Exercise: search 9 crystals that contain arsenic for a Young's modulus of 81.6 GPa. The tolerance is 1.0 GPa. We calculate one candidate at a time with PBE in the unnamed code. Earlier calculations give the mean nearest-neighbour distance of each candidate. The table below lists these values.

| candidate | structure | mean nearest-neighbour distance (Å) |
|---|---|---|
| GaIn4As5 | I-4m2 | 2.630 |
| Al6Sb3AsP2 | P31m | 2.486 |
| Al4AsPS3 | P-6m2 | 2.431 |
| Al2SbAs | P3m1 | 2.543 |
| In6Sb2AsP3 | P31m | 2.645 |
| Al3As2P | P3m1 | 2.430 |
| Al2InAs3 | Imm2 | 2.505 |
| Al2GaSb2As | P3m1 | 2.585 |
| In3AsP2 | P3m1 | 2.596 |

Earlier results for crystals that contain arsenic show a trend. Those with a larger mean nearest-neighbour distance mostly have a lower Young's modulus. We use this to guide the choice.

First we take In6Sb2AsP3. Its Young's modulus is 61.2 GPa. The result falls short of the target. The next candidate should have a smaller mean nearest-neighbour distance. We take Al2GaSb2As, whose mean nearest-neighbour distance is 2.585 Å, and obtain 78.7 GPa. Too low. Next comes Al2InAs3, with a smaller mean nearest-neighbour distance of 2.505 Å. It yields 87.0 GPa. A linear estimate from the last two results suggests a mean nearest-neighbour distance of about 2.557 Å. Among those left, Al2SbAs is nearest, at 2.543 Å. Its result is 81.3 GPa. The tolerance is met. We have found the crystal after four runs.